Runs with PBEsol in VASP are used to locate the biaxial strain in the (0001) plane at which the volume per atom of Fe3Co2Ni (P-3m1) equals 11.18 Å³, within 0.02 Å³. Runs can be set up at 0, +0.75, +1.5 and +2.25 %. Intermediate settings are not possible.

Starting at +2.25 %, the result is 11.30 Å³. The value is too high. Stretching a crystal usually gives it more volume, so the search moves to +1.5 %, which gives 11.18 Å³. That meets the target: at +1.5 %, 11.18 Å³, after two runs.